**Which biaxial strain in the (100) plane brings Si4GeC5 (Cm) to the target mean nearest-neighbour distance?**

At which biaxial strain in the (100) plane does the mean nearest-neighbour distance of Si4GeC5 (Cm) come to 1.822 Å, within 0.001 Å? We answer this with PBEsol calculations in VASP. We can only run the calculation at 0, +1.5, +3 and +4.5 %.

At 0 %, the first run gives 1.811 Å.

With the value too low at this point, the physics helps: stretching a crystal usually moves its atoms apart. Following that, the next setting is +3 %, which gave 1.824 Å.

The results at 0 % and +3 % bracket the target. We pick +1.5 %, between the two, and get 1.818 Å.

Between +1.5 % and +3 % the result crosses the target of 1.822 Å, but there is no setting between them to try, and neither result is within the tolerance. The best we have is +3 %, at 1.824 Å. A linear estimate puts the crossing near +2.5 %.